**Screening crystals that contain zinc for a chosen Grüneisen parameter**

Which of 12 crystals that contain zinc has a Grüneisen parameter of 2.344, within 0.070? I calculated the Grüneisen parameter with PBEsol in Quantum ESPRESSO, one candidate at a time.

For each candidate, the shear modulus is already known from earlier calculations. I collect these values in the following table.

| candidate | structure | shear modulus (GPa) |
|---|---|---|
| SrZn5 | P6/mmm | 38.58 |
| ZnGeN2 | R-3m | 101.62 |
| MgZnO2 | R-3m | 84.59 |
| ZnBeCdTe3 | P3m1 | 21.73 |
| ZnHg3S4 | P-43m | 18.85 |
| SrZnPF | P4/nmm | 38.27 |
| HgZnTe2 | R3m | 17.38 |
| HfZnAu2 | Heusler | 22.56 |
| KZnAs | P6_3/mmc | 25.31 |
| LiZn | Fd-3m | 30.94 |
| NbZn3 | Cu3Au type | 82.77 |
| Li2MgZnAs2 | P-4m2 | 39.66 |

I relied on a trend seen in earlier results for crystals that contain zinc: where the shear modulus is higher, the Grüneisen parameter is mostly larger as well.

My first calculation was for NbZn3. The result is 1.646. That is too low, so I turned next to a crystal with a higher shear modulus: ZnGeN2, whose shear modulus is 101.62 GPa. It gives 2.311. This is the crystal sought, with a value that matches 2.344 within the tolerance.